This section determines the strain along [1-100] under uniaxial stress at which the mean nearest-neighbour distance of BN (wurtzite) reaches 1.545 Å, within 0.003 Å. The question is answered by calculations with LDA in SIESTA 5.4.2. Only the settings -2.4, -1.2, 0, +1.2 and +2.4 % are accessible to calculation.

A first calculation is carried out at 0 % and returns 1.553 Å.

It is known that stretching a crystal usually moves its atoms apart. As the value at this stage is too high, the search proceeds to −1.2 %, which gives 1.540 Å.

Between the neighbouring settings −1.2 % and 0 % the computed value passes through the target of 1.545 Å, but neither calculation comes within the tolerance. The best available result is that of −1.2 %, at 1.540 Å, while a linear estimate between the two places the target near −0.7 %.